## Mean nearest-neighbour distance of BaZnF4 (R-3m) as a function of pressure

The aim is to set the pressure so that BaZnF4 (R-3m) reaches a mean nearest-neighbour distance of 2.214 Å, to within 0.006 Å. Calculations with PET-OMat-S in UPET 0.3.1 are used for this. Runs are only possible at 0, 5, 10 and 15 GPa.

Run one, at 0 GPa, returns 2.258 Å.

The result so far is too high. Physics gives a guide here: pressure usually brings the atoms closer together. Following it, we choose 10 GPa and obtain 2.194 Å.

A straight line through the last two runs reaches the target at about 6.9 GPa. The nearest setting available is 5 GPa. It gives 2.226 Å.

We stop here with no setting found. Between the neighbours 5 GPa and 10 GPa, the results straddle 2.214 Å. Neither is within the tolerance. 5 GPa is nearest, giving 2.226 Å. A straight line through both results hits the target at around 6.9 GPa.